**Selection of a crystal with a given effective hole mass from a set of crystals that contain magnesium**

The task is to identify which of 10 crystals that contain magnesium has an effective hole mass of 0.734 mₑ within 0.070 mₑ. Candidates are calculated one after another with PBEsol, using the unnamed code. Values of minimum direct gap from earlier calculations are given below for all candidates.

```
candidate     structure  minimum direct gap (eV)
MgNb2S4            Pnnm                     0.91
MgSn2TeO6         Fm-3m                     2.18
MgTiTa2O8            P2                     2.85
Mg6SnO7            R-3m                     1.02
Mg2SiSnO6            R3                     3.64
Mg2Zn3O5            R3m                     1.22
MgSnAsP      I2_12_12_1                     0.86
Mg4ZnO5            Immm                     3.50
Mg2Cd2TeSe3         R3m                     0.78
Mg5Se2S3            R3m                     2.64
```

Among crystals that contain magnesium, earlier results indicate that the effective hole mass is mostly larger where the minimum direct gap is larger. This trend was used in selecting candidates. The first candidate is MgSn2TeO6, for which an effective hole mass of 0.533 mₑ is obtained. With the result below the target, Mg5Se2S3 is selected next for its larger minimum direct gap of 2.64 eV. This yields 0.733 mₑ. This crystal is thus the one sought, and no further candidates were calculated. In total, two runs were made.